We seek the pressure that brings the mean nearest-neighbour distance of TlReS4 (I4_1/amd) to 2.312 Å, within 0.003 Å, using revTPSS calculations in VASP 6.6.1. Restriction: the setting is limited to 0, 1, 2 and 3 GPa.

Run 1 (0 GPa): 2.339 Å.

Result so far: too high. Known relation: pressure usually brings the atoms closer together. Next setting accordingly: 2 GPa. Value: 2.306 Å.

Since the target falls between the results at 0 GPa and 2 GPa, the next run is at 1 GPa, which lies between them. Result: 2.320 Å.

Search ended without a match. Adjacent settings 1 GPa and 2 GPa bracket 2.312 Å, yet neither is within the tolerance. The nearer result is that of 2 GPa, 2.306 Å. By linear interpolation, the target would be reached at about 1.6 GPa.